Which of 9 crystals of three elements has a bulk modulus of 147.6 GPa, within 5.0 GPa? The bulk modulus is calculated with SevenNet-l3i5 in SevenNet, one candidate at a time.

Each candidate has a mean nearest-neighbour distance from earlier calculations. These are listed below.

```
candidate,mean nearest-neighbour distance (Å)
AlInTe2 (R-3m),2.99
LaTaO4 (Cmmm),2.07
Ge4Sn5Pb (R3m),2.69
GeTeO4 (Cmmm),1.98
Al3NiRh (P3m1),2.50
Y4AlN5 (R-3m),2.37
VCo3Si4 (R3),2.33
Ga3InN4 (P-43m),2.01
SrBi2O6 (P-31m),2.20
```

Earlier results for crystals of three elements show that those with a larger mean nearest-neighbour distance mostly have a lower bulk modulus. This guides the choice of candidates.

The search starts with Y4AlN5, which gives 166.9 GPa. The value is too high. The candidate Al3NiRh has a larger mean nearest-neighbour distance, 2.50 Å, and its result is 151.1 GPa. This crystal is the one sought, and the search stops after two runs.